Finding one of the crystals of space group Cmcm with the wanted minimum direct gap

Using PBEsol in CP2K 2026.2, we searched among 11 crystals of space group Cmcm for one whose minimum direct gap is 2.151 eV, allowing a deviation of 0.080 eV, and calculated the candidates one by one. For each of the candidates, the mean nearest-neighbour distance is available from previous calculations, as shown below.

| candidate | mean nearest-neighbour distance (Å) |
|---|---|
| K2TeOF4 | 2.2065 |
| BaCdSO | 2.4465 |
| BaMgSO | 2.3324 |
| NaIO2F2 | 2.0285 |
| TlPbI3 | 3.2641 |
| SrO2 | 1.8419 |
| BaZnSO | 2.2890 |
| SrHfO3 | 2.1742 |
| BaCaSO | 2.5124 |
| SrCaTi2O6 | 2.0654 |
| TaBiO4 | 2.0353 |

The selection was guided by the trend seen earlier for crystals of space group Cmcm, in which a larger mean nearest-neighbour distance mostly comes with a smaller minimum direct gap.

The search opened with BaMgSO, which gave 2.656 eV. With the value above the target, we moved to BaCaSO, whose mean nearest-neighbour distance of 2.5124 Å is larger, and found 2.147 eV. With this result the sought crystal had been found, and no further candidates were examined.